For YbGePCl (R3m), the biaxial strain in the (0001) plane is to be found at which the band gap equals 1.188 eV within 0.006 eV. To this end, a series of calculations is performed in VASP with rev-vdW-DF2. Runs were possible at -0.8, 0, +0.8 and +1.6 % only, and the discussion below is confined to these settings.

The first calculation, at +0.8 %, gives 1.100 eV. As the value falls short of the target and the direction of change is not yet known, a second run is carried out at −0.8 %. It gives 1.185 eV. With this result, the target of 1.188 eV is met within the tolerance, and the search concludes after two runs.